We search 11 crystals of three elements for a heat capacity at 300 K of 25.60 J/(K·mol of atoms), within 0.30 J/(K·mol of atoms). The calculations use PET-OMAD-S in UPET 0.3.1. One candidate is done at a time.

We start from known values. Earlier calculations give the following volume per atom for the candidates:

\begin{tabular}{lrr}
\hline
candidate & structure & volume per atom (Å³) \\
\hline
TiTa3C4 & Pm-3m & 10.7 \\
Al4As3P & P-43m & 22.2 \\
ScTi3N4 & Pm-3m & 9.7 \\
ZnIn2Se4 & I-4 & 26.5 \\
Na2BrCl & P4/mmm & 24.2 \\
Sr3CaS4 & Pm-3m & 25.6 \\
LiAlAg2 & Heusler & 15.2 \\
TiGa3N4 & Pm-3m & 9.5 \\
Ca3GeN & Pm-3m & 21.5 \\
Cs2PdC2 & P-3m1 & 28.2 \\
BaSr2Hg3 & P-3m1 & 31.5 \\
\hline
\end{tabular}

The choice rests on earlier results for crystals of three elements. In these, the volume per atom and the heat capacity at 300 K mostly rise together.

The first candidate is TiGa3N4. Its heat capacity at 300 K comes out at 20.41 J/(K·mol of atoms).

The result is below the target. So the next pick is Na2BrCl, with a larger volume per atom of 24.2 Å³. It gives 25.82 J/(K·mol of atoms).

The result is within the tolerance. The search ends with this crystal.